### Lattice parameter a of PbS (rock salt) tuned by pressure

Goal: a lattice parameter a of 5.92 Å (within 0.01 Å) for PbS (rock salt), to be reached by adjusting the pressure. All runs used AM05 in SIESTA. Only the settings 0, 1, 2 and 3 GPa were available for runs.

The series began at 0 GPa, with a result of 5.96 Å. So far the result was too high. It is known that pressure usually shortens the lattice parameters. On that basis 2 GPa was chosen next. It gave 5.89 Å. A straight line through the last two runs reached the target at about 1.1 GPa. The nearest available setting was 1 GPa, which gave 5.92 Å. The result lay within the tolerance, so the search stopped there.